**Finding the strain along [111] under uniaxial stress at which SrTiO3 (cubic perovskite) reaches a target volume per atom**

The volume per atom of SrTiO3 (cubic perovskite) is to be brought to 12.372 Å³, within 0.020 Å³. The required strain along [111] under uniaxial stress is found by runs with SevenNet-l3i5, done in SevenNet 0.13.0. Runs are possible only at -3, -1.5, 0, +1.5 and +3 %.

The first run is made at 0 %. It gives 12.268 Å³. +3 % is chosen next. The reason is that the current value is too low and stretching a crystal usually gives it more volume. The run at +3 % gives 12.452 Å³. A straight line through the last two results points to about +1.7 %. The closest available setting, +1.5 %, gives 12.359 Å³. The result is close enough to 12.372 Å³, and the search is complete.